For Al4C3 (R-3m), we look for the biaxial strain in the (10-10) plane at which the mean nearest-neighbour distance comes to 1.939 Å, within 0.002 Å. Each run is a calculation with PBEsol in VASP 6.6.1. Calculations are available only at the following settings: -3, -2, -1 and 0 %.

Our starting point is 0 %, which gives 1.966 Å.

The value so far is too high. Since stretching a crystal usually moves its atoms apart, the next setting should lie on the side this indicates, so we try -2 %. It gives 1.940 Å.

The result lies within the tolerance, so no further runs are needed.